The strain along [0001] under uniaxial stress is varied until the calculated volume per atom of SiGe2Sn (R3m) comes within 0.03 Å³ of 25.67 Å³. All runs use PBE in VASP. Calculations can be carried out only at the following settings: -1.6, -0.8, 0, +0.8 and +1.6 %.

At 0 %, the first run yields 25.79 Å³. At this stage the result was too high. It is known that stretching a crystal usually gives it more volume. Accordingly, the search moved to -0.8 %, where the calculated value was 25.67 Å³. As this is within the tolerance of the target value, no further runs were made. The search required two runs.